For HgCl2 (Pnma), we searched for the biaxial strain in the (100) plane yielding a minimum direct gap of 3.71 eV within 0.01 eV, with each run calculated at the HLE17 level in VASP. The crystal structures used in these calculations had previously been relaxed at the HSE06+D3 level. Runs can be carried out only at 0, +1.5, +3 and +4.5 %, with no intermediate settings.

A first calculation at 0 % gives a value of 3.56 eV.

With the first run placed at one end of the range of settings and its result too low, all remaining candidates lie on a single side. Among them, +1.5 % comes next, and it gives 3.61 eV.

The linear estimate based on the last two runs is about +4.5 %, and the closest setting that can be used, +4.5 %, gives 3.71 eV.

This agrees with the target of 3.71 eV within the tolerance, and the search therefore ends here.